Target for this search: a band gap of 2.71 eV, within 0.20 eV, among 12 crystals of space group P1. The candidates are calculated one by one with PBE in CP2K. The geometries were not relaxed in these calculations but taken from an earlier relaxation with PBEsol.

The candidates and their known values of the mean atomic mass are listed below.

| candidate | mean atomic mass (u) |
|---|---|
| Zn5TeSeS3 | 63.0 |
| PdPt7Si7Ge | 108.8 |
| Zr3HfO8 | 48.3 |
| La3Y3TaNbSe14 | 93.8 |
| Al3Pd2Pt2Ge | 94.6 |
| Mg4ZrSi2SnN8 | 29.7 |
| TaNbN | 96.0 |
| Al3InB2N6 | 25.1 |
| La3Y3TaNbO14 | 53.7 |
| Pd4Te3SeS4 | 84.6 |
| HfSi4Ge3O16 | 31.9 |
| La3Y3TaNbS14 | 63.9 |

In earlier work on crystals of space group P1, crystals with a higher mean atomic mass have mostly shown a smaller band gap. The next candidate is chosen with this in mind.

For Pd4Te3SeS4, the first candidate, the calculation gave 0.00 eV. The value lies below the target. The next calculation was for Mg4ZrSi2SnN8, which has a lower mean atomic mass (29.7 u), and the result was 2.68 eV. The result matches the target of 2.71 eV, so this is the crystal that was looked for. The search took two runs.